I want the pressure at which Ga2In2AsN3 (P3m1) has a density of 6.555 g/cm³, to within 0.020 g/cm³. To find it, I run PBE+D3(BJ) calculations in the unnamed code. For the calculations, I am limited to 0, 1, 2, 3 and 4 GPa.

A first run at 0 GPa yields 6.241 g/cm³.

With the value too low, I use the fact that pressure raises the density and pick 1 GPa next. This gives 6.333 g/cm³.

A linear estimate from the last two runs puts the target at about 3.4 GPa. I use the nearest setting, 3 GPa, and obtain 6.487 g/cm³.

A straight line through the last two runs reaches the target at about 3.9 GPa. The nearest available setting is 4 GPa, which gives 6.557 g/cm³.

With this I have met the target of 6.555 g/cm³ after four runs.